Which biaxial strain in the (0001) plane gives ZrMoN2 (P-6m2) a density of states near the Fermi level of 0.531 states/eV per atom within 0.006 states/eV per atom? Runs with PBEsol in VASP answer this. The available settings are limited to -1, -0.5, 0, +0.5 and +1 %.

At 0 %: 0.515 states/eV per atom.
Too low. One run does not show which way to go, so a second run at +0.5 %: 0.544 states/eV per atom.
The available settings cannot reach 0.531 states/eV per atom within tolerance. It falls between the results for the neighbours 0 % and +0.5 %, of which +0.5 % is nearer at 0.544 states/eV per atom. Linear interpolation suggests a setting of about +0.28 %.